### Determination of the share of Sb replaced by Bi that gives Sb2S3 (C2/m) a prescribed volume per atom

This entry determines the share of Sb replaced by Bi at which Sb2S3 (C2/m) attains a volume per atom of 25.36 Å³, within a tolerance of 0.02 Å³. The calculations use r2SCAN+D3(BJ) and were run in VASP. Only the settings 0, 25, 50, 75 and 100 % are accessible to calculation.

The first run, at 75 %, gives 25.79 Å³. This is too high. Since a single run does not show in which direction to proceed, a second run is made at 25 %. It gives 25.55 Å³. The direction was right, the distance too small. A run at 0 %, beyond the last setting, gives 25.36 Å³. This value lies within the tolerance, so no further runs are needed.